We search 11 crystals of 5 elements for a shear modulus of 31.92 GPa, within 3.00 GPa, calculating one candidate after another with HSE06 in the unnamed plane-wave code.

For each candidate, the mean nearest-neighbour distance is already known from earlier calculations, as listed here.

```
candidate      structure  mean nearest-neighbour distance (Å)
BaSrCa2Sb2O         Imm2                                 2.80
Ga2CuAgTeSe3          P1                                 2.48
MgZnSi2Sb2As2         C2                                 2.48
LiCdAgSiS4           I-4                                 2.28
Al2B4Sb2As3P          Cm                                 2.17
CdCuAgSiS4           I-4                                 2.27
BaSrZrPdO6         F-43m                                 2.16
BaCaAlRuO6         F-43m                                 2.08
Ga4Cu2P2Se3S          C2                                 2.36
Ga2CuAgTe2Se2         C2                                 2.52
AlB2SbAsP             Cm                                 2.14
```

We can use what is known for crystals of 5 elements. In earlier results, those with a larger mean nearest-neighbour distance mostly had a lower shear modulus, so that is how we pick.

We start with Al2B4Sb2As3P: 76.76 GPa. That is too high, so the next pick has a larger mean nearest-neighbour distance: MgZnSi2Sb2As2, at 2.48 Å. It gives 32.18 GPa. This is the crystal we were after, found after two runs.